### Required strain along [110] under uniaxial stress for a target transverse strain in TiNbO4 (I-4m2)

We need the strain along [110] under uniaxial stress that brings the transverse strain of TiNbO4 (I-4m2) to -0.7 %, within 0.1 %. Runs are made with r2SCAN in VASP. Results can be obtained only for -1.6, -0.8, +0.8 and +1.6 %.

We begin at -0.8 % and get 0.3 %. The last result was too high. The next step follows because a crystal that is stretched in one direction usually shrinks across it. It is +0.8 %, which gives -0.4 %. A linear estimate puts the target near +1.49 %. The run at +1.6 %, the nearest available, gives -0.7 %. The result is close enough to -0.7 %. The search ends here, after three runs.

All runs are listed below in the order they were made.

```
strain (%)  transverse strain (%)
-0.8                          0.3
0.8                          -0.4
1.6                          -0.7
```